This search looked for the pressure that brought the Fermi velocity of InAu (Cmmm) to 13.17 ×10⁵ m/s, with a tolerance of 0.05 ×10⁵ m/s, using PBE in VASP. The workflow allowed runs at 0, 1.5, 3 and 4.5 GPa and at no other settings.

At 0 GPa, the first run gave 9.13 ×10⁵ m/s. A value that was too low came from the first run, which had used the setting at the end of the range. The search therefore continued with 1.5 GPa on the only side left, and this run gave 12.89 ×10⁵ m/s. The last step had gone the right way but not far enough, so the next run was made at 3 GPa, further on. It gave 13.07 ×10⁵ m/s. Following a straight line through the last two points, the target was expected at about 3.8 GPa. The next run, at 4.5 GPa, gave 13.20 ×10⁵ m/s. With the result within the tolerance around the target of 13.17 ×10⁵ m/s, the search was complete after four runs.